## Screening crystals of space group R3m that contain oxygen for a given density

The aim is to find which of 11 crystals of space group R3m that contain oxygen has a density of 5.28 g/cm³, within 0.10 g/cm³. The density is calculated with SevenNet-l3i5 in SevenNet, one candidate at a time.

For all candidates, the mean atomic mass is available in advance, as shown below.

| candidate | mean atomic mass (u) |
|---|---|
| HgGeSnO | 102 |
| Mg2ZnGeO4 | 31 |
| Zn3In2O6 | 47 |
| BaTi2PbO6 | 54 |
| MgSc2O4 | 25 |
| NaCNO | 16 |
| BaSrTi2O6 | 42 |
| ZrHfPb2O6 | 78 |
| Zn2In2CdO6 | 52 |
| Li2V3MnO8 | 25 |
| MgGa3InCdO8 | 42 |

The choice is guided by earlier results for crystals of space group R3m that contain oxygen, in which a higher mean atomic mass was mostly accompanied by a higher density.

1. Starting with MgSc2O4, the search obtains a density of 3.38 g/cm³.
2. The value falls short of the target. The next choice is Zn3In2O6, which has a higher mean atomic mass of 47 u, and the calculation gives 5.92 g/cm³.
3. The value exceeds the target. The next choice is BaSrTi2O6, which has a lower mean atomic mass of 42 u, and the calculation gives 5.34 g/cm³.

Since this result is within the tolerance of the target value, the search among the candidates is complete.